At which pressure does the volume per atom of Mg3Zn2CdO6 (P3m1) come to 9.76 Å³, within 0.02 Å³? This is determined from PET-OMat-S+D3(BJ) calculations carried out in UPET. Calculations can be carried out only at 0, 2.5, 5 and 7.5 GPa.

The initial run is made at 2.5 GPa and yields 10.03 Å³. The current value is too high. It is known that pressure lowers the volume per atom. The search therefore moves to 7.5 GPa, which yields 9.76 Å³. Since this is within the tolerance, the search terminates here, having required two runs.